For Cd8Te5Se3 (Pm), we ask which strain along [010] under uniaxial stress gives a band gap of 1.260 eV, with a tolerance of 0.008 eV, and answer it with mBJ runs in VASP 6.6.1. All structures had been relaxed with r2SCAN before these calculations. Runs can be performed at -3.6, -2.4, -1.2 and 0 %, but not at any intermediate setting.

At 0 %, the first result is 1.427 eV.

A value that is too high at an end setting leaves only one direction open. Moving that way, we try -2.4 % next and find 1.323 eV.

Fitting a straight line to the last two runs gives about -3.9 %. Running at -3.6 %, the nearest setting, yields 1.259 eV.

This matches the target of 1.260 eV within the tolerance, so the search ends.